The aim is to find the pressure giving HfRh3 (Cu3Au type) a Fermi velocity of 4.616 ×10⁵ m/s, accurate to 0.010 ×10⁵ m/s. Each run is an r2SCAN calculation in GPAW 26.7.0. The runs are restricted to 0, 4, 8 and 12 GPa. No other settings can be used.

The search begins with a run at 4 GPa, giving 4.702 ×10⁵ m/s.
Too high, then, and with one run there is no telling which direction helps. A run at 0 GPa follows and yields 4.614 ×10⁵ m/s.
That is within the tolerance, and the search is complete.